This search looks for an ionisation energy of 3.877 eV, within 0.100 eV, among 12 films with (110) faces, calculating one candidate at a time with PBE in CP2K 2026.2. The geometries used here were relaxed with PBEsol in an earlier step.

From earlier calculations, the candidates have the following band gaps:

```
candidate         crystal structure                     film  band gap (eV)
Ti2N2O(110)                  Cmc2_1                    5.1 Å            2.2
GaAlP2(110)                   I-42d                    9.6 Å            1.0
SiGe(110)               zinc blende          3.9 Å, H-capped            2.3
CaV2O6(110)                    C2/m                    3.4 Å            2.7
MgO(110)                          –  10 Å, Mg at the surface            2.0
K3Sb(110)                     Fm-3m                    5.9 Å            0.2
Sc3InN4(110)                 P4/mmm                   11.3 Å            0.9
Sn4PbSe5(110)                I4/mmm                    9.0 Å            0.2
NbBO4(110)                 I4_1/amd                    8.8 Å            2.7
SiS2(110)                     I-42d                   13.6 Å            2.5
CdTe(110)               zinc blende                    6.9 Å            1.7
Cs2TiBr2Cl4(110)               Imm2                   18.0 Å            1.7
```

Among films with (110) faces, earlier results link a larger band gap to a higher ionisation energy in most cases. The search uses this.

For Ti2N2O(110), the first candidate, the ionisation energy comes out as 4.806 eV. Too high, so the search moves to a smaller band gap and takes CdTe(110) (1.7 eV), which yields 5.187 eV. For CdTe(110), the result moved away from the target. The band gap is only a rough guide, and another candidate comes next. Since the result lies above the target, GaAlP2(110) comes next, with a smaller band gap of 1.0 eV. Its value is 5.539 eV. Contrary to the rule, the result for GaAlP2(110) is further from the target. Other factors besides the band gap play a part, and the search proceeds. Since the result lies above the target, K3Sb(110) comes next, with a smaller band gap of 0.2 eV. Its value is 2.225 eV. This is too low, so the next candidate has a larger band gap: Sc3InN4(110), at 0.9 eV. It gives 3.932 eV. This is the crystal the search was looking for.